## Tuning the minimum direct gap of Li6AsClO5 (F-43m) through the biaxial strain in the (001) plane

The question addressed by these PBEsol calculations in VASP is at which biaxial strain in the (001) plane the minimum direct gap of Li6AsClO5 (F-43m) equals 3.75 eV, within a tolerance of 0.01 eV. Runs can be performed at 0, +0.75, +1.5 and +2.25 %, and at no settings in between.

The search begins at 0 %, with a result of 3.79 eV. The opening run sat at one end of the available settings, and the value it produced was too high. The remaining candidates all lie on one side, so +0.75 % comes next. Its result is 3.75 eV. Since this falls within the tolerance, the search is finished.